# On the biaxial strain in the (0001) plane required for a given density in Al4TeSe2S (P3m1)

The question addressed here is what biaxial strain in the (0001) plane gives Al4TeSe2S (P3m1) a density of 3.554 g/cm³, allowing a deviation of 0.008 g/cm³. It is answered by calculations with PBE+D3(BJ) in VASP 6.6.1. Runs can be carried out at -1.5, -0.75, 0, +0.75 and +1.5 % and at no other settings.

Starting at 0 %, the calculation returns 3.519 g/cm³. So far the value is too low. It is known that stretching a crystal usually lowers its density. The search therefore continues with -0.75 %, and the result is 3.558 g/cm³. As this lies within the tolerance around the target value, 3.554 g/cm³, the search stops here after two runs. By interpolation between the calculated points, the value 3.554 g/cm³ corresponds to approximately -0.673 %.